# A search among crystals with the Heusler structure for a given minimum optical phonon frequency

This search looks among 11 crystals with the Heusler structure for one with a minimum optical phonon frequency of 197 cm⁻¹, within 4 cm⁻¹. Candidates are calculated one by one with LDA in VASP. For each candidate, earlier calculations provide the volume per atom. These values are given in the table.

```
candidate,volume per atom (Å³)
Al2CuIr,13.0
LiPdSn2,18.1
MnCo2Si,10.5
LiGa2Ir,13.3
NaLi2Sb,18.5
NaLi2As,15.4
Co2CuSn,12.2
NaLi2Bi,19.6
TiMnCo2,11.4
TiNbAl2,15.7
TiAlRu2,13.4
```

We choose candidates using a trend in earlier results for crystals with the Heusler structure. In these, the minimum optical phonon frequency is mostly lower when the volume per atom is larger.

1. NaLi2Bi is the first candidate. It gives 135 cm⁻¹.
2. Since the value is too low, we move to a smaller volume per atom. The candidate is NaLi2As (15.4 Å³), which gives 163 cm⁻¹.
3. This is under the target. Next is TiAlRu2, with a smaller volume per atom of 13.4 Å³. The result is 196 cm⁻¹.

This matches the target of 197 cm⁻¹. The search stops with this crystal.